At which strain along [001] under uniaxial stress does the minimum direct gap of TaNO (P2_1/c) reach 3.372 eV, within 0.020 eV? This was determined with HSE06@PBE calculations in GPAW 26.7.0. The geometries used here come from an earlier relaxation with r2SCAN. At -3.6, -2.4, -1.2 and 0 %, and at no other setting, runs could be performed.

Starting at 0 %, the calculation yields 3.530 eV. The first run was made at one end of the available range, and its result was too high. Only settings on one side of it therefore remain, and the next run uses -1.2 %, which gives 3.442 eV. Joining the last two runs by a straight line gives an estimate of about -2.2 %, and the closest setting that can be used, -2.4 %, gives 3.332 eV. The settings -2.4 % and -1.2 % are neighbours among those available, and the target of 3.372 eV lies between their results. Neither result is within the tolerance, however. The closer of the two is -2.4 %, with 3.332 eV, and a straight line between the two results reaches 3.372 eV at about -2.0 %.